Target: a density of states near the Fermi level of 0.13 states/eV per atom, within 0.03 states/eV per atom. The candidates are 13 crystals that contain iron. Their density of states near the Fermi level is calculated one by one with LAK in VASP. Before these calculations, the structures had been relaxed with r2SCAN.

The table below gives the known mean atomic mass of each candidate.

```
candidate    structure  mean atomic mass (u)
FeNiPt2           P3m1                   126
MnFeBi2O6          R-3                    62
LaAl2FeO6       P4/mmm                    34
LaFe2Ge2        I4/mmm                    79
BaHfFe2O6       P4/mmm                    52
BaYFe2O5        P4/mmm                    46
Sr2NbFeO6       P4/mmm                    42
Sc2Ga4FeGe2     I4/mmm                    63
Sc2Zn4FeGe2     I4/mmm                    61
Fe9Ni            P-6m2                    56
Y3Sc3FeSb2        Amm2                    78
Fe4AsC2Cl        P-6m2                    45
BaFe2AsP          I4mm                    71
```

Earlier results for crystals that contain iron show a trend. Those with a higher mean atomic mass mostly have a higher density of states near the Fermi level. This guides the choice. The rule applies only to crystals that contain iron.

1. The opening candidate is BaFe2AsP, with a result of 0.56 states/eV per atom.
2. The result is too high. Next comes Sr2NbFeO6, with a lower mean atomic mass of 42 u. Its value is 0.10 states/eV per atom.

This crystal is the one sought. The search ends.